The target was a band gap of 4.58 eV, with a tolerance of 0.20 eV, and the candidates were 12 crystals that contain hafnium. Each run used LDA in PySCF 2.15.1 and covered a single candidate. We took the crystal structures as previously relaxed with PBEsol. The known mean atomic mass of each candidate is given below.

```
candidate                  mean atomic mass (u)
HfAl2 (P6/mmm)                               77
HfSiO4 (I4_1/amd)                            45
HfSi2 (Cmcm)                                 78
HfO2 (P4_2/nmc)                              70
HfSn3O8 (Pmmm)                               55
CaHfO3 (cubic perovskite)                    53
ZrHfSi2O8 (I-4m2)                            38
HfN (rock salt)                              96
HfPbO3 (cubic perovskite)                    87
Hf3Ge2 (P4/mbm)                             136
HfO2 (I4_1/amd)                              70
HfGeO3 (cubic perovskite)                    60
```

Among crystals that contain hafnium, earlier results showed that the band gap was mostly smaller where the mean atomic mass was higher. The search followed this trend.

1. We began with HfO2 (I4_1/amd) and obtained 4.12 eV.
2. The value lay below the target, so the search moved to a lower mean atomic mass. For HfGeO3, with 60 u, the calculation gave 1.33 eV.
3. Against expectation, HfGeO3 took the result further from the target. This showed that more than mean atomic mass was involved, and the search continued. Since the value was below the target, the search moved to a lower mean atomic mass with ZrHfSi2O8, at 38 u, which gave 4.60 eV.

This crystal met the target within the tolerance, and the search ended after three runs.